Objective: find the thickness of a film with (100) faces at which the density of states near the Fermi level of MoAs2 (C2/m) reaches 0.525 states/eV per atom within 0.008 states/eV per atom. Each run is a PBEsol calculation in VASP 6.6.1. Runs are available only at the following settings: 3.9, 7.9, 11.8 and 15.8 Å.

First run: setting 3.9 Å, result 0.679 states/eV per atom. The initial run, at the outermost available setting, gave a value that is too high. One side of the range is left. 7.9 Å is tried next and yields 0.651 states/eV per atom.

The last step went in the right direction but not far enough. The next run is at 15.8 Å, further on, and gives 0.522 states/eV per atom. The tolerance is met. No further runs are made.